Crystals of space group P4mm: finding a match for a target minimum direct gap

Here we have 11 crystals of space group P4mm, and we want the one whose minimum direct gap is 1.259 eV, within 0.070 eV. We'll compute minimum direct gap candidate by candidate with r2SCAN+D3(BJ) in VASP. Earlier calculations give us the formation energy for each candidate, listed here:

```json
[
  {"candidate": "MgGeO3", "formation energy (eV/atom)": -2.13},
  {"candidate": "SnPbO2", "formation energy (eV/atom)": -1.44},
  {"candidate": "MgTiSe3", "formation energy (eV/atom)": -0.97},
  {"candidate": "SrSnO2", "formation energy (eV/atom)": -2.19},
  {"candidate": "MgSnO3", "formation energy (eV/atom)": -1.99},
  {"candidate": "MgSn5O6", "formation energy (eV/atom)": -1.60},
  {"candidate": "MgZrO3", "formation energy (eV/atom)": -3.09},
  {"candidate": "MgZnSn2O4", "formation energy (eV/atom)": -1.70},
  {"candidate": "MgTiS3", "formation energy (eV/atom)": -1.27},
  {"candidate": "ZnCdSn2O4", "formation energy (eV/atom)": -1.28},
  {"candidate": "CdSnO2", "formation energy (eV/atom)": -1.15}
]
```

So to pick the next candidate, we lean on what earlier results show for crystals of space group P4mm: those with a higher formation energy mostly have a smaller minimum direct gap.

First up is MgSnO3: 2.051 eV.

The value being too high, the search turns to ZnCdSn2O4, which has a higher formation energy (-1.28 eV/atom). Its calculated value is 1.361 eV.

From a straight line through the last two results, the target sits at about -1.18 eV/atom in formation energy. Nearest of the remaining candidates is CdSnO2 (-1.15 eV/atom), which gives 1.228 eV.

So the search stops here: this crystal is the one, found after three runs.